The aim was to find the biaxial strain in its plane at which CoIrCl6 (single layer) attained a mean nearest-neighbour distance of 2.2454 Å within 0.0008 Å. Calculations were performed with PET-OMAD-S in UPET 0.3.1. Only the settings 0, +0.75, +1.5 and +2.25 % were available for the calculations.

The search began at +1.5 %, which gave 2.2503 Å. It is known that stretching a crystal usually moves its atoms apart. As the current value was too high, +0.75 % was tried next and yielded 2.2452 Å.

The search concluded at +0.75 %, where the result of 2.2452 Å met the target, after two runs. Exactly 2.2454 Å would be reached at about +0.779 %, as estimated by interpolation between the runs.